### Finding the share of Ta replaced by Sb that gives Ta2Se (P4/nmm) the lattice parameter a we want

We run VASP with r2SCAN+D3(BJ) on Ta2Se (P4/nmm) and change the share of Ta replaced by Sb until the lattice parameter a lands on 3.4318 Å, within 0.0040 Å. We can only run calculations at 0, 6.25, 12.5 and 25 %, so those are the settings we have to work with.

At 25 %, our first calculation gives 3.4533 Å. Starting at an end of the range, we get a value that is too high. That leaves one direction to search in. 6.25 % comes next and gives 3.4087 Å. A straight line through the last two runs hits the target at about 16.0 %. The nearest setting we can use is 12.5 %, and it gives 3.4302 Å. Close enough: the result sits within the tolerance, so the search ends here.